### The heat capacity at 300 K of crystals of space group Pm-3m and the search for a target value

We look among 12 crystals of space group Pm-3m for one with a heat capacity at 300 K of 22.94 J/(K·mol of atoms), within 0.10 J/(K·mol of atoms). The heat capacity at 300 K is calculated with PBEsol in VASP, one candidate after another. The following table gives the mean nearest-neighbour distance for each candidate. All values come from earlier calculations.

```
candidate  mean nearest-neighbour distance (Å)
Sr3SnO                                  2.7612
Sc3PbB                                  2.5072
Lu3InN                                  2.4997
Hf3TaC4                                 2.2789
MgNi3B                                  2.0688
KNa3Cl4                                 2.9053
NiIr3Si8                                2.3689
ScIn3N4                                 2.3068
Mg3PbB                                  2.5073
Mg8GeSn3                                2.8388
La4SbAs3                                3.1011
K8SeS3                                  3.2001
```

Earlier results for crystals of space group Pm-3m show that those with a larger mean nearest-neighbour distance mostly have a higher heat capacity at 300 K. We use this to guide the choice among the candidates.

Starting with MgNi3B, we obtain a heat capacity at 300 K of 21.47 J/(K·mol of atoms). To raise the value, the next candidate is ScIn3N4, with a larger mean nearest-neighbour distance, namely 2.3068 Å. Its result is 21.26 J/(K·mol of atoms). For ScIn3N4 the value has moved the wrong way, although the mean nearest-neighbour distance suggested otherwise. This is a reminder that the mean nearest-neighbour distance is only a rough guide, and the search continues. To raise the value, the next candidate is Sc3PbB, with a larger mean nearest-neighbour distance, namely 2.5072 Å. Its result is 22.00 J/(K·mol of atoms). Drawing a straight line through the last two results, we expect the target near a mean nearest-neighbour distance of 2.7618 Å. The closest remaining candidate is Sr3SnO (2.7612 Å), which yields 24.22 J/(K·mol of atoms). From a straight line through the two latest results, the target should be near a mean nearest-neighbour distance of 2.6147 Å. The nearest candidate left is Mg3PbB, at 2.5073 Å, with a result of 23.00 J/(K·mol of atoms). Since the result falls within the tolerance, the search ends with this crystal.